Thickness of a film with (100) faces as a control on the surface energy of WO2 (rutile)

This search looks for the thickness of a film with (100) faces that brings the surface energy of WO2 (rutile) to 2.039 J/m² within 0.010 J/m². All runs use r2SCAN in the unnamed code. Only the settings 5, 7.5, 10 and 12.5 Å were available for the runs.

A first run is made at 10 Å and gives 1.804 J/m².

A second run at 12.5 Å is needed, because the value is too low and one point alone does not show the direction. It gives 1.776 J/m².

That step was in the wrong direction. On the other side, at 5 Å, the result is 2.041 J/m².

Here the target of 2.039 J/m² is met within the tolerance, after three runs in total.